## Biaxial strain in the (001) plane as a handle on the minimum optical phonon frequency of Si2GeSn (Pmm2)

I looked for the biaxial strain in the (001) plane that brings the minimum optical phonon frequency of Si2GeSn (Pmm2) to 73.0 cm⁻¹, within 0.4 cm⁻¹, using LDA in VASP. Runs are limited to 0, +1, +2 and +3 %, and no other settings are available.

At +2 %, the first calculation comes out at 79.1 cm⁻¹.

That's too high, and from one run there's no telling which way to go, so the second run is at +3 %. It gives 81.4 cm⁻¹.

A straight line through the last two runs hits the target at about −0.7 %. The nearest setting available is 0 %, which gives 73.2 cm⁻¹.

That's within the tolerance, so the search is done.